At which isotropic strain does the volume per atom of SrTiO3 (cubic perovskite) reach 11.33 Å³, within 0.05 Å³? I answer this with PBE calculations in the unnamed plane-wave code. I can run calculations only at the following settings: -3, -2.4, -1.8, -1.2 and 0 %.

Run one, at 0 %: 12.20 Å³.

The value so far is too high. Since a stretched lattice has more volume per atom, I moved to -1.8 %, which gives 11.55 Å³.

A linear estimate from the two latest runs gives about -2.41 %. The closest setting I can use is -2.4 %. It gives 11.34 Å³.

The value is close enough to 11.33 Å³, so I end the search after three runs.

The table below lists every run described above, in the order I made them.

```
strain (%)  volume per atom (Å³)
0                          12.20
-1.8                       11.55
-2.4                       11.34
```